### Crystals of space group Pm that contain germanium: selection by transverse speed of sound

Which of 11 crystals of space group Pm that contain germanium has a transverse speed of sound of 2.67 km/s within 0.04 km/s? Candidates calculated in turn with PET-OMat-S using UPET.

Candidates with their known mean atomic mass:

<table>
<tr><th>candidate</th><th>mean atomic mass (u)</th></tr>
<tr><td>V2Pd2Si3Ge</td><td>59.0</td></tr>
<tr><td>Hf2GeN4</td><td>69.4</td></tr>
<tr><td>PdPt3Si3Ge</td><td>106.1</td></tr>
<tr><td>TiNiWMoGe8</td><td>80.6</td></tr>
<tr><td>NiPtIr2Ge4</td><td>116.1</td></tr>
<tr><td>Pd4Ir4Si7Ge</td><td>91.5</td></tr>
<tr><td>NiPd3SiGe3</td><td>78.0</td></tr>
<tr><td>Pd4Ge2SnPb</td><td>112.1</td></tr>
<tr><td>Ti4Ni4PtSi2Ge</td><td>62.5</td></tr>
<tr><td>PdPt3Ge4</td><td>122.8</td></tr>
<tr><td>Nb3Co3Si2GeSn</td><td>70.3</td></tr>
</table>

For crystals of space group Pm that contain germanium, earlier results give a trend: where the mean atomic mass is higher, the transverse speed of sound is mostly lower. The choice of candidates follows this.

Start with Ti4Ni4PtSi2Ge: 3.02 km/s. Too high, so the search moves to a higher mean atomic mass. NiPd3SiGe3, with 78.0 u, gives 2.32 km/s. From the last two results, linearly, target at mean atomic mass ≈ 70.2 u. Nb3Co3Si2GeSn comes closest with 70.3 u and gives 2.69 km/s. This crystal fits. No further candidates checked.